The task is to find the biaxial strain in the (001) plane at which the density of Y2Sc3InN6 (Cm) reaches 5.738 g/cm³, within 0.020 g/cm³. Calculations with PBE in VASP answer it. The search is limited to -3.6, -2.4, -1.2 and 0 %. Runs cannot be made at any other setting.

The opening run uses 0 %. It yields 5.497 g/cm³.
So far the result is too low. Since stretching a crystal usually lowers its density, the search moves to −2.4 %. That run gives 5.691 g/cm³.
The target is still ahead in the same direction. The next setting is −3.6 %. It yields 5.790 g/cm³.
The target, 5.738 g/cm³, sits between two neighbouring settings. These are −3.6 % and −2.4 %. Each result is outside the tolerance. −2.4 % gives the nearer value, 5.691 g/cm³. Interpolating between them gives roughly −3.0 %.